Calculations with PBEsol in GPAW 26.7.0 determine which biaxial strain in the (11-20) plane brings the in-plane stress of GaAs (wurtzite) to 3.86 GPa, within 0.40 GPa. Runs are possible only at the following settings: -3, -1.5, +1.5 and +3 %.

At -3 %, the first calculation yields -4.55 GPa. -1.5 % is chosen next because the value so far is too low and more stretching needs more tensile stress. It gives -2.28 GPa.

The last two runs define a straight line that meets the target at about +2.6 %. At +3 %, the nearest setting available, the result is 4.10 GPa. That lies within the tolerance, so no further run is needed. Total: three runs.